## Worked example: the share of Ge replaced by Pb at which GeSe (R-3m) reaches a given lattice parameter b

Worked exercise: using rVV10 in the unnamed code, determine the share of Ge replaced by Pb for which the lattice parameter b of GeSe (R-3m) equals 3.8507 Å to within 0.0200 Å. Only the settings 0, 25, 50, 75 and 100 % can be computed. Intermediate values are not available.

We begin at 75 % and obtain 4.1466 Å. Since the result is too high and its trend is not yet known, a second calculation is carried out at 25 %, giving 3.9534 Å.

Not far enough yet, although the direction is right. A run further on, at 0 %, returns 3.8635 Å. This is within the tolerance, so the search stops here.